**Choosing among crystals that contain germanium by band gap**

Which of 9 crystals that contain germanium has a band gap of 0.93 eV, to within 0.20 eV? The band gap is calculated for one candidate at a time, with mBJ in VASP. Before these calculations, all structures were relaxed using PBEsol. Each candidate is listed below together with its mean atomic mass, which is known in advance.

```
candidate   structure  mean atomic mass (u)
Si2GeN4          Imma                  26.4
Mg4SiGe3N8         P1                  28.5
Sc2SiGeO7          Cm                  27.5
ZnGeO3            R3c                  37.2
Si3GeO8            P3                  23.7
SiGe3              Cm                  61.5
CsGeI3            R3m                 117.2
GeSn3O8          Pmmm                  46.4
MgGeO3             Cm                  29.0
```

In earlier results for crystals that contain germanium, crystals with a higher mean atomic mass have usually had a smaller band gap. The search makes use of this trend. Our first candidate, CsGeI3, gives 0.60 eV. The result is below the target, so we move to a crystal with a lower mean atomic mass. We choose SiGe3 (61.5 u), which gives 1.02 eV. That matches the target of 0.93 eV within the tolerance, and the search is complete after two runs.